At which biaxial strain in the (10-10) plane does the density of WMoN2 (P3m1) come to 10.80 g/cm³, within 0.02 g/cm³? We answer this with PET-MAD-S 1.6 calculations in UPET. Runs are available at -2, -1, 0, +1 and +2 % and at no other setting.

Our first run uses +2 % and returns 10.61 g/cm³.
The value so far is too low. Since stretching a crystal usually lowers its density, the search moves to 0 %, which gives 10.81 g/cm³.
The result lies within the tolerance, which ends the search after two runs.
Exactly 10.80 g/cm³ would follow, by interpolation between the runs, at about +0.10 %.